## Pressure and the volume per atom of GaInTe2 (I222)

The task is to find the pressure at which GaInTe2 (I222) has a volume per atom of 27.333 Å³, to within 0.200 Å³. Calculations with MACE-MPA-0, run in MACE, are used for this. Runs can be carried out at 0, 1, 2, 3 and 4 GPa, and at no other setting.

A first calculation at 0 GPa gives 31.289 Å³.

Result so far: too high. Physical basis for the next step: pressure lowers the volume per atom. Next setting: 1 GPa, giving 30.020 Å³.

A straight line through the last two points puts the target near 3.1 GPa. We run at 3 GPa, the nearest available setting, and obtain 28.107 Å³.

A straight line through the last two runs reaches the target at about 3.8 GPa. The nearest available setting is 4 GPa, which gives 27.308 Å³.

This agrees with the target of 27.333 Å³ to within the tolerance, which ends the search after four runs.